The target is a mean nearest-neighbour distance of 2.1392 Å for Sr3ZrTi2O9 (P-3m1), within 0.0007 Å. The setting to vary is the biaxial strain in the (11-20) plane. Each run uses rigid-ion Morse in LAMMPS. The available settings are -1.5, -0.75, 0, +0.75 and +1.5 %. No others can be used.

The first run is at 0 %. It gives 2.1325 Å. The value so far is too low. We know that stretching a crystal usually moves its atoms apart. The next setting is therefore +1.5 %. It gives 2.1391 Å. 2.1391 Å is close enough to 2.1392 Å. The search ends at +1.5 %, after two runs.